Tuning the volume per atom of NaMo2O4 (I4_1/amd) by pressure

At which pressure does the volume per atom of NaMo2O4 (I4_1/amd) equal 10.8 Å³, within 0.1 Å³? PBE calculations in CP2K are used to answer this. Runs are available at 0, 3, 6 and 9 GPa and at no intermediate or further settings.

The first calculation is done at 0 GPa and gives 11.9 Å³. Because pressure lowers the volume per atom, a value that is too high indicates which side to search. The next setting was 6 GPa, and the result was 11.2 Å³.

A straight line through the last two runs reaches the target at about 9.4 GPa. The nearest available setting is 9 GPa, which gives 10.8 Å³. This is sufficiently close to the target of 10.8 Å³, so the search ends after three runs.